Screening of crystals of four elements for a target density

Calculations with LDA in CP2K were run one candidate at a time to find which of 10 crystals of four elements gives a density of 5.7 g/cm³ within 0.1 g/cm³.

The mean atomic mass of each candidate was already known and is listed below.

| candidate | mean atomic mass (u) |
|---|---|
| GeSnSeS (R3m) | 75.59 |
| Ga2Sb2Te3Se3 (Cm) | 100.27 |
| AlIn2B3N6 (P3m1) | 31.09 |
| Bi3SbTe3Se3 (Pm) | 136.84 |
| MgZn4CdS6 (R3m) | 49.22 |
| Zn4PbTe4Se (R3m) | 105.81 |
| AlGa2In2P5 (R3m) | 55.09 |
| TiAl2PbO6 (P-3m1) | 40.50 |
| MgZn2CdSe4 (Cm) | 72.92 |
| Cd3SnTeSe3 (P4mm) | 102.56 |

Earlier results for crystals of four elements showed that those with a higher mean atomic mass mostly had a higher density. This trend was used to choose the next candidate.

Run one was done for AlIn2B3N6 and gave 4.9 g/cm³. The value was below the target. AlGa2In2P5 followed, with a higher mean atomic mass of 55.09 u, and yielded 4.2 g/cm³. Against expectation from the mean atomic mass, the result for AlGa2In2P5 moved away from the target. The search was continued. Since the value fell short of the target, Cd3SnTeSe3 was chosen for its higher mean atomic mass of 102.56 u. The result was 7.1 g/cm³. A linear estimate from the last two results placed the target near a mean atomic mass of 79.64 u. The closest remaining candidate, GeSnSeS at 75.59 u, returned 5.6 g/cm³. The requirement was met, and no further crystals were examined.